The question addressed here is which strain along [100] under uniaxial stress brings the minimum direct gap of Al2GaN3 (I4/mmm) to 3.038 eV, to within 0.030 eV, and it is answered by a series of PBEsol calculations with Quantum ESPRESSO 7.5. The setup permits computations at 0, +1, +2 and +3 %, and no further settings are included in the series.

We begin at 0 %, where the calculation yields 3.420 eV. With the first run placed at the outermost setting and its result above the target, every remaining candidate lies on one side. The next step is +2 %, and it gives 3.058 eV. The target of 3.038 eV is thus met within the tolerance, which concludes the search.